# A survey of films that contain molybdenum for a chosen maximum atomic spin moment

Which of 10 films that contain molybdenum has a maximum atomic spin moment of 1.94 μB, within 0.10 μB? The maximum atomic spin moment is determined for one candidate at a time with the unnamed plane-wave code using r2SCAN. The structures had been optimised beforehand with PBEsol, a different method from that of the present calculations. As a starting point, the density of states near the Fermi level of every candidate is available from earlier calculations, and these values are given in the following table.

```
candidate         crystal structure                     film  DOS within 0.2 eV of the Fermi level (states/eV per atom)
VWMo3C5(010)                      –   14 Å, V at the surface                                                       0.23
Co2NiMo2(110)                I4/mmm                    7.4 Å                                                       0.93
FeOsMoB4(001)                     –  12 Å, Os at the surface                                                       0.37
TaWMo3C5(010)                     –  14 Å, Ta at the surface                                                       0.21
MgMnMo2N4(11-20)              P-3m1                    4.3 Å                                                       0.44
GaMo4Se8(001)                 F-43m                   15.2 Å                                                       0.26
Fe2MoB4(001)                   Immm                   18.7 Å                                                       0.38
FeMoSi2(100)                   P2_1                    9.3 Å                                                       0.56
CrW2MoN4(010)                    Cm                    4.2 Å                                                       0.32
Mn2CrMoAs4(010)                   –  12 Å, Mo at the surface                                                       0.60
```

Earlier results for films that contain molybdenum point to a common trend: where the density of states near the Fermi level is higher, the maximum atomic spin moment is mostly larger as well. This relation guided the choice of candidates.

The first candidate is FeMoSi2(100), whose maximum atomic spin moment comes out as 2.22 μB. Too high a result leads next to MgMnMo2N4(11-20), whose density of states near the Fermi level of 0.44 states/eV per atom is lower, and the calculation gives 2.79 μB. With MgMnMo2N4(11-20) the search moves away from the target, which indicates that the density of states near the Fermi level alone does not decide the outcome. Because the last value is too high, VWMo3C5(010) is chosen next for its lower density of states near the Fermi level of 0.23 states/eV per atom, yielding 0.75 μB. The linear estimate points to a density of states near the Fermi level of about 0.35 states/eV per atom, and among the crystals still available FeOsMoB4(001), at 0.37 states/eV per atom, lies closest. It gives 0.99 μB. Since the target is undershot, the next candidate is Fe2MoB4(001), whose density of states near the Fermi level is higher at 0.38 states/eV per atom, and it returns 1.98 μB. This value matches the target of 1.94 μB within the tolerance, so this crystal is the one sought.